Screening crystals of space group Cm by mean nearest-neighbour distance

Among 14 crystals of space group Cm, one with a mean nearest-neighbour distance of 2.861 Å (tolerance 0.040 Å) is sought. Each candidate is calculated separately, SevenNet-0 in SevenNet. Each candidate's mean atomic mass is known in advance, as follows:

| candidate | mean atomic mass (u) |
|---|---|
| Si3Ge | 39 |
| Hg2Pb2Te3Se | 160 |
| Zn2Cd2TeSe3 | 90 |
| YAlGa2O6 | 35 |
| Cd2PbTe2Se | 128 |
| MgGeO3 | 29 |
| Al2Ga3InN6 | 38 |
| AlGa3Bi2As2 | 100 |
| Ge3SnTe3Se | 100 |
| InGe2SbTe5 | 113 |
| Zr2TiPb3O9 | 66 |
| CuAgSi4P6 | 39 |
| NiCu2Ag | 73 |
| YSc4AlInN7 | 36 |

For crystals of space group Cm, earlier results link mean atomic mass and mean nearest-neighbour distance: where the mean atomic mass is higher, the mean nearest-neighbour distance is mostly larger as well. This sets the order of the search.

1. First candidate: CuAgSi4P6, mean nearest-neighbour distance 2.273 Å.
2. Too low, so a crystal with a higher mean atomic mass is next: AlGa3Bi2As2 (mean atomic mass 100 u). It gives 2.551 Å.
3. The result is too low. Moving to a higher mean atomic mass, Cd2PbTe2Se at 128 u gives 2.817 Å.
4. To bring the value up, Hg2Pb2Te3Se is chosen for its higher mean atomic mass (160 u). Result: 2.847 Å.

The result is close enough to 2.861 Å, and the search ends with this crystal.